**Pressure as a means of adjusting the lattice parameter c of TiVSi (R3m)**

We searched for the pressure at which the lattice parameter c of TiVSi (R3m) equals 13.2332 Å to within 0.0200 Å. All runs used PET-OMat-S as implemented in UPET. Runs can be performed at 0, 3, 6 and 12 GPa, and at no other setting.

A first calculation at 0 GPa yielded 13.4092 Å. So far the result is too high. It is known that pressure usually shortens the lattice parameters. The search therefore moves to 6 GPa. There the value is 13.2471 Å. This meets the tolerance. In total, the search required two runs.